Below, the pressure is varied for CoNi4Si10 (R-3m) until its density lies within 0.01 g/cm³ of 5.04 g/cm³. The calculations were done in SevenNet with SevenNet-l3i5. Results can be looked up for the settings 0, 3, 6 and 9 GPa, but not for any intermediate setting.

We start at 0 GPa, which gives 4.81 g/cm³. The value so far is too low. Since pressure raises the density, the next run moves to 3 GPa, which gives 4.90 g/cm³.

Drawing a straight line through the last two results, we expect the target at about 7.7 GPa. The run at 9 GPa, the nearest setting we can use, gives 5.04 g/cm³. This is within the tolerance, so the search stops here.